This section finds the pressure giving ZnGeB4 (Pmmm) a lattice parameter c of 5.272 Å, within 0.005 Å, using PET-OMat-S calculations in UPET. No runs are provided outside the set 0, 3, 6 and 9 GPa.

At 0 GPa, the first calculation yields 5.313 Å. Value so far: too high. Physically, pressure usually shortens the lattice parameters. The search therefore moves to 3 GPa, with the result 5.289 Å. A linear estimate based on the last two runs gives 5.1 GPa. The closest available setting is 6 GPa. It yields 5.263 Å. The search ends without a match. The target 5.272 Å lies between the results for the adjacent settings 3 GPa and 6 GPa, and both are outside the tolerance. 6 GPa comes closest (5.263 Å). A straight line between the two results gives about 5.0 GPa.